For C (R-3m), the biaxial strain in the (0001) plane is varied until the density comes to 2.217 g/cm³ within 0.008 g/cm³. Method: rev-vdW-DF2, program: VASP. The available settings are limited to -3, -2, -1 and 0 %.

The first run is made at -1 %. Result: 2.264 g/cm³. The value so far is too high. Since stretching a crystal usually lowers its density, the next setting was taken on the side this indicates: 0 %, which gave 2.213 g/cm³.

The value is within the tolerance, and the search was stopped here, after two runs. The interpolated setting for 2.217 g/cm³ is about -0.08 %.